### Picking out a crystal with the right band gap from crystals that contain tin

Which of these 12 crystals that contain tin has a band gap of 3.95 eV, to within 0.10 eV? To find out, we calculate the band gap for one candidate at a time, using G0W0@PBE in VASP 6.6.1. These calculations did not relax the structures themselves. The structures had already been relaxed with PBE.

For each candidate, the mean atomic mass is already available. The table below lists it.

```
candidate         mean atomic mass (u)
Si3Sn (P-4m2)                    50.74
NaSnP (P6_3mc)                   57.56
NaSn2BiO6 (P4mm)                 56.54
ZnCdSn2O6 (R3)                   51.12
SiSn (P3m1)                      73.40
HfSn3O8 (P-4m2)                  55.22
ZrSnSe2S2 (C2)                   72.00
SnO2 (I4_1/amd)                  50.24
TiSnO4 (I-4m2)                   38.43
Ba2TiSnO6 (P4mm)                 53.72
ZrTiSn2O6 (Amm2)                 47.25
SnO2 (P3_121)                    50.24
```

Earlier results for crystals that contain tin show that those with a higher mean atomic mass mostly have a smaller band gap. We can use this to guide our choice among the candidates.

We start with SnO2 (I4_1/amd), whose band gap comes out as 2.69 eV.

Too low. So the next pick has a lower mean atomic mass. TiSnO4, with 38.43 u, gives 3.94 eV.

That is within the tolerance, which means we have found the crystal we wanted.